Picking a crystal from crystals of the Cu3Au type by its Young's modulus

This page records a search among 10 crystals of the Cu3Au type for a Young's modulus of 42.28 GPa (tolerance 8.00 GPa). Calculations were done one by one with MACE-MPA-0 in MACE.

For each candidate, the volume per atom from earlier calculations is as follows.

```
candidate	volume per atom (Å³)
K3Sr	68.384
AlPd3	15.046
VPd3	14.960
NbZn3	15.346
MnPd3	15.397
Fe3Ge	12.202
ScNi3	12.788
Ru3W	14.582
AgAu3	18.020
AlCu3	12.474
```

I chose the next candidate using a trend from earlier results for crystals of the Cu3Au type: where the volume per atom is larger, the Young's modulus is mostly lower.

First candidate: MnPd3, with 148.93 GPa. Above the target, so I went to a larger volume per atom. AgAu3 (18.020 Å³) gives 65.96 GPa. Too high. I moved to K3Sr, whose volume per atom is larger at 68.384 Å³, and got 4.64 GPa. After three runs, the search ends without a match. Going by the results so far and the rule I used to pick candidates, the crystal I am after should have a volume per atom between 18.020 Å³ and 68.384 Å³, but none of the untried candidates falls in that range. The closest I got was AgAu3, at 65.96 GPa.